## Searching crystals that contain cobalt for a given formation energy

The search covers 10 crystals that contain cobalt. For each candidate, Quantum ESPRESSO 7.5 calculates the formation energy with PBEsol. The target is -0.459 eV/atom, with a tolerance of 0.030 eV/atom.

Earlier calculations provide the starting data. The table lists the mean nearest-neighbour distance for each candidate.

| candidate | structure | mean nearest-neighbour distance (Å) |
|---|---|---|
| TiAlCoCu | P4mm | 2.4927 |
| Mn2CoNi | P4/mmm | 2.4570 |
| CoCuW2 | P4/mmm | 2.5978 |
| NbCo6Si3Ge3 | P6mm | 2.3580 |
| TiAl2Co | R3m | 2.5301 |
| Ti3Co3SiGe2 | P-6 | 2.3963 |
| CoPdSi4 | P4/mmm | 2.3368 |
| Al3Co2Ni2 | R-3m | 2.4545 |
| La4MnFeCo2Si4 | I-42m | 2.5375 |
| Li2AlCoO4 | C2/m | 1.9417 |

Among crystals that contain cobalt, a larger mean nearest-neighbour distance mostly goes with a higher formation energy. The search uses this to choose the next candidate.

1. The first calculation is for TiAl2Co. The formation energy is -0.119 eV/atom.
2. Since the value is too high, the next crystal needs a smaller mean nearest-neighbour distance. Al3Co2Ni2 has a mean nearest-neighbour distance of 2.4545 Å. Its calculated value is -0.086 eV/atom.
3. Al3Co2Ni2 breaks the expected tendency. Its result is further from the target than before. The mean nearest-neighbour distance is therefore not the only factor. Since the value is too high, the next crystal needs a smaller mean nearest-neighbour distance. NbCo6Si3Ge3 has a mean nearest-neighbour distance of 2.3580 Å. Its calculated value is -0.442 eV/atom.

The target of -0.459 eV/atom is met by this crystal. The search stops after three runs.